The question addressed was which of 12 crystals of two elements attains a shear modulus of 12.56 GPa, within 2.00 GPa. The shear modulus was calculated successively for single candidates, using SevenNet-l3i5 with SevenNet 0.13.0.

Values of volume per atom from earlier calculations are collected below for all candidates.

```
candidate   structure  volume per atom (Å³)
Ni3Si      Cu3Au type                10.689
Al6Co          I4/mmm                15.204
Cu7Ir          P4/mmm                12.317
MnFe2       CdI2 type                11.243
TiMo        CsCl type                15.863
CuIr           P4/mmm                13.575
ScIn3      Cu3Au type                23.338
Ni3Pd        P6_3/mmc                12.112
Si5Sn3             Pm                25.857
Cu5As             R32                12.653
Fe2Re        P6_3/mmc                11.761
ZnO            P6_3mc                12.402
```

In earlier results for crystals of two elements, candidates with a larger volume per atom mostly showed a lower shear modulus. The search is directed accordingly. The search was started with MnFe2. Its shear modulus was found to be 56.64 GPa. Since the last result was too high, a candidate with a larger volume per atom was taken. For TiMo (15.863 Å³), 47.04 GPa was obtained. A result above the target was obtained, so ScIn3 was selected, having a larger volume per atom of 23.338 Å³. The calculation gave 13.51 GPa. This crystal meets the tolerance and is recorded as the result of the search, which required three runs.